One of 9 crystals that contain silicon is to be found whose minimum direct gap is 1.6 eV, to within 0.2 eV. PBEsol calculations in VASP treat one candidate at a time. Earlier calculations give the mean nearest-neighbour distance of each candidate:

```
candidate            mean nearest-neighbour distance (Å)
SiGeSn2O8 (Imm2)                                   1.862
HfWSi2O8 (Imm2)                                    1.803
MgSiN2 (I-42d)                                     1.840
HfSi3O8 (P3m1)                                     1.639
Si3Ge2C3 (Fmm2)                                    1.986
GeSiC2 (P-4m2)                                     1.915
HfSi2O6 (C2)                                       1.659
SiGe2Sn3N8 (C2/m)                                  1.986
Mg2Zn2SiGeO8 (Imm2)                                1.821
```

Guide: among crystals that contain silicon, earlier results link a larger mean nearest-neighbour distance with a smaller minimum direct gap in most cases.

1. Starting with SiGe2Sn3N8, the calculation gives 1.1 eV.
2. The result is below the target. A smaller mean nearest-neighbour distance is needed, so GeSiC2 (1.915 Å) comes next and gives 1.7 eV.

With this result the target 1.6 eV is met, and this crystal is the answer.